Using PET-OMAD-S in UPET, I went through 16 crystals of space group R-3 that contain oxygen one at a time to find one with a density of 4.750 g/cm³, allowing 0.200 g/cm³.

For every candidate the mean atomic mass was already available, as listed below.

| candidate | mean atomic mass (u) |
|---|---|
| LaSn2BiO6 | 68.1 |
| KNbO3 | 36.0 |
| ZrCdO3 | 50.3 |
| HfZnO3 | 58.4 |
| TlSbO3 | 74.8 |
| ZrWH2O6 | 37.3 |
| ZnSiO3 | 28.3 |
| Li2NbBiO6 | 41.2 |
| CaSnO3 | 41.4 |
| Li8WO6 | 22.4 |
| LiNbO3 | 29.6 |
| Zr3SnO8 | 43.4 |
| NaNbO3 | 32.8 |
| HfAg2MoO6 | 58.6 |
| HfWH2O6 | 46.0 |
| HfPdO3 | 66.6 |

Earlier results for crystals of space group R-3 that contain oxygen showed that those with a higher mean atomic mass mostly had a higher density, so I used that to guide the choice.

1. My first pick was Zr3SnO8, with a result of 6.293 g/cm³.
2. The result was above the target, so the next candidate needed a lower mean atomic mass. I chose ZnSiO3 (28.3 u), which gave 5.215 g/cm³.
3. Since the value was too high, I went for Li8WO6, with a lower mean atomic mass of 22.4 u. It came out at 4.397 g/cm³.

No untried candidate had a mean atomic mass between 22.4 u and 28.3 u, which is where the results and the search rule placed the crystal we were after. I closed the search at that point. The closest value came from Li8WO6, at 4.397 g/cm³.